**Determination of the strain along [100] under uniaxial stress that gives HfTeSe (P2/m) a specified volume per atom**

Calculations with PBE+D3(BJ) in VASP are used to find the strain along [100] under uniaxial stress that brings the volume per atom of HfTeSe (P2/m) to 26.08 Å³ within 0.05 Å³. Only the following settings can be evaluated: -2.4, -1.2, 0, +1.2 and +2.4 %.

At 0 %, the initial run gives 26.63 Å³. At this stage the result is too high. It is known that stretching a crystal usually gives it more volume. The search therefore moves to -2.4 %, where the value is 26.10 Å³. The result agrees with the target of 26.08 Å³ within the tolerance, so no further runs are needed.